# Finding a crystal of the desired volume per atom among crystals of three elements

The question was which of 9 crystals of three elements had a volume per atom of 10.5 Å³, within 0.5 Å³. The volume per atom was calculated with PET-OMAD-S in UPET 0.3.1, one candidate at a time. Before the search, the mean atomic mass of every candidate was available. These values are listed in the table that follows.

| candidate | mean atomic mass (u) |
|---|---|
| ScTi6Mo (P-6m2) | 53.5 |
| Hf3C3N8 (Imm2) | 48.8 |
| ZrTiN2 (C2/m) | 41.8 |
| SiGe2Sb4 (P2_1/m) | 94.3 |
| AlInP2 (P-4m2) | 50.9 |
| MgSnN2 (P3m1) | 42.8 |
| Na3AsSe4 (I-43m) | 57.5 |
| CrMoO6 (P4mm) | 30.5 |
| MgScAg2 (Heusler) | 71.3 |

In choosing among the candidates, use was made of earlier results for crystals of three elements: those with a higher mean atomic mass had mostly shown a larger volume per atom.

The search began with SiGe2Sb4, which gave 31.7 Å³. Since the result was too high, the search moved to ZrTiN2, a crystal with a lower mean atomic mass of 41.8 u. Its value was 10.6 Å³. This result met the target of 10.5 Å³ within the tolerance, so the crystal sought had been identified after two runs.